The question is which of 13 crystals with the wurtzite structure has a minimum direct gap of 2.7 eV, within 0.1 eV. The minimum direct gap is calculated for one candidate at a time with HSE06 in VASP 6.6.1. The crystal structures were relaxed beforehand with PBEsol. The mean atomic mass, known beforehand for all candidates, is given in the table below.

```
candidate,mean atomic mass (u)
AgCl,71.7
LiI,66.9
SiC,20.0
GaN,41.9
BP,20.9
BeO,12.5
GeC,42.3
MgTe,76.0
CuBr,71.7
AlAs,51.0
CuCl,49.5
CuI,95.2
BAs,42.9
```

Earlier results for crystals with the wurtzite structure show that those with a higher mean atomic mass mostly have a smaller minimum direct gap, which helps guide the choice of the next candidate.

The search begins with LiI, for which the minimum direct gap is 5.5 eV.

The result is too high, so a crystal whose mean atomic mass is higher comes next. That is CuI (95.2 u), which gives 2.7 eV.

This is the crystal we were looking for, so the search stops here.